We searched 14 crystals that contain cobalt for a crystal whose Debye temperature equals 284.5 K to within 6.0 K, calculating one candidate at a time with EAM in LAMMPS.

Previously calculated values of the mean nearest-neighbour distance for the candidates are summarised below.

```
candidate     structure  mean nearest-neighbour distance (Å)
CoNiCu2            R-3m                               2.5198
CoPt          NiAs type                               2.6093
CoAg              P-3m1                               2.5849
Fe2CoPt           P-6m2                               2.5053
Fe7Co4Ni3            Pm                               2.5098
FeCo6Pt7           C2/m                               2.6120
Fe2Co3Cu2Pt7       P4mm                               2.6085
Al2Co3Ni2Cu3         Pm                               2.5143
Ta2Co            I4/mcm                               2.5842
Fe3CoNi4Pd4        Pmm2                               2.5828
CoCu5            P4/mmm                               2.5354
FeCoNi             Imm2                               2.4966
CoNi4              C2/m                               2.4908
CoCu2Ag            P2/m                               2.6510
```

Candidates were selected using the trend found earlier for crystals that contain cobalt: a larger mean nearest-neighbour distance mostly came with a lower Debye temperature.

A first calculation for CoCu2Ag yielded a Debye temperature of 262.0 K. The result was too low, so a crystal with a smaller mean nearest-neighbour distance was chosen next: FeCo6Pt7, with a mean nearest-neighbour distance of 2.6120 Å. It gave 285.2 K. The target was reached with FeCo6Pt7, which gave 285.2 K after two runs in total.